Among 11 crystals of space group F-43m, which one comes to a maximum zone-centre phonon frequency without LO shift of 188.45 cm⁻¹, within 30.00 cm⁻¹? To find out, SevenNet-0 calculations are run in SevenNet 0.13.0, one crystal at a time.

The mean nearest-neighbour distance of each candidate is known from earlier calculations:

| candidate | mean nearest-neighbour distance (Å) |
|---|---|
| BaNaHfNbO6 | 2.2069 |
| ZnIn4CdO8 | 2.1575 |
| SrDyMgSbO6 | 2.1906 |
| SrCdCuPd | 3.0311 |
| Li4NiF7 | 1.8800 |
| TiNiCu2 | 2.5429 |
| AlCoAgRu | 2.6593 |
| AlNiCuAg | 2.6030 |
| TiNiWMo | 2.6684 |
| AlCu2Ag | 2.6260 |
| TiNbFe4 | 2.5244 |

The choice is guided by a trend seen earlier for crystals of space group F-43m. Those with a larger mean nearest-neighbour distance mostly show a lower maximum zone-centre phonon frequency without LO shift.

The search begins with BaNaHfNbO6, whose maximum zone-centre phonon frequency without LO shift is 824.78 cm⁻¹. Since the value lies above the target, we take SrCdCuPd, whose mean nearest-neighbour distance is larger at 3.0311 Å. Its result is 133.81 cm⁻¹. Too low, so a smaller mean nearest-neighbour distance is wanted next. TiNiWMo, with 2.6684 Å, gives 191.59 cm⁻¹. So this crystal meets the target 188.45 cm⁻¹, and no further candidates need to be checked.